## Screening crystals that contain arsenic by Debye temperature

Among 11 crystals that contain arsenic, one with a Debye temperature of 348 K is sought, within 10 K. The Debye temperature comes from PBE+D4 runs in CP2K 2026.2, one candidate after the other. Each candidate's mean atomic mass, known beforehand, is given below.

```
candidate   structure  mean atomic mass (u)
In3SbAsP           Cm                 95.35
In4SbAsP2       P-4m2                 89.74
InAs             Immm                 94.87
AlIn2AsP2        P3m1                 65.58
Al2AsP            R3m                 39.96
In3AsP2         I-4m2                 80.22
Al3AsP2          Imm2                 36.30
Al3SbAsP           Cm                 51.43
AlBBiAs          P3m1                 80.42
Al3BSb2As2       Amm2                 60.64
Al3AsP2         I-4m2                 36.30
```

In earlier results for crystals that contain arsenic, mean atomic mass and Debye temperature mostly move in opposite directions. A candidate with a higher mean atomic mass is therefore expected to have a lower Debye temperature.

Al3AsP2 (I-4m2) comes first. Its Debye temperature is 482 K.

That is too high, so the next candidate has a higher mean atomic mass: AlIn2AsP2, at 65.58 u. It gives 316 K.

By a straight line through the two latest results, the target lies near a mean atomic mass of 59.94 u. Al3BSb2As2, at 60.64 u, is nearest and gives 352 K.

This meets the target: Al3BSb2As2, with 352 K. Total: three runs.